**Setting the biaxial strain in the (001) plane to reach a target mean nearest-neighbour distance in La2AlGaO6 (C2/m)**

We sought the biaxial strain in the (001) plane at which the mean nearest-neighbour distance of La2AlGaO6 (C2/m) reaches 2.036 Å, within 0.001 Å. The mean nearest-neighbour distance was calculated with SevenNet-0 in SevenNet. Only -0.5, 0, +0.5 and +1 % are available as settings for the runs.

At 0 %, the result is 2.029 Å.

It is known that stretching a crystal usually moves its atoms apart. The result so far was too low, so the next setting was +1 %. This gave 2.036 Å. The search stops here, since the result matches 2.036 Å within the tolerance.